Using G0W0@PBE in ABINIT, we calculate the band gap of 10 crystals that contain hydrogen one by one until one reaches 5.25 eV within 0.04 eV. Before these calculations, we relax the crystal structures with PBE+D3(BJ). We start from the mean atomic mass, which the table gives for each candidate.

| candidate | structure | mean atomic mass (u) |
|---|---|---|
| Rb3HI2 | P4/mmm | 85.2 |
| Na3HI2 | P4/mmm | 54.0 |
| HC | P-3m1 | 6.5 |
| NaHO | P4/nmm | 13.3 |
| KLiH2O2 | C2 | 13.3 |
| SrHBr | P4/nmm | 56.2 |
| K3HI2 | P4/mmm | 62.0 |
| CaHBr | P4/nmm | 40.3 |
| MgH2O2 | P-3m1 | 11.7 |
| Cs3HI2 | P4/mmm | 108.9 |

Among crystals that contain hydrogen, a higher mean atomic mass mostly goes with a smaller band gap, according to earlier results. The search uses this to pick the next candidate.

1. Cs3HI2 comes first and gives 4.92 eV.
2. Too low. The next candidate, Rb3HI2, has a lower mean atomic mass (85.2 u) and yields 5.26 eV.

That matches the target of 5.25 eV, and the search stops after two runs.